Suppose we want the density of GeSn (Pmna) to be 5.621 g/cm³, give or take 0.004 g/cm³. What biaxial strain in the (001) plane is needed? Calculations with PBEsol, using VASP, will tell us. Each calculation has to use one of the settings listed here: -0.5, 0, +0.5 and +1 %.

A first run at +1 % returns 5.533 g/cm³. So far the value is too low. Since stretching a crystal usually lowers its density, the next setting to try is 0 %, which gives 5.590 g/cm³. Using a linear estimate based on the last two runs, the target should lie at about -0.54 %. We try -0.5 %, the nearest available setting, which gives 5.620 g/cm³. This lies within the tolerance, so the search is finished after three runs.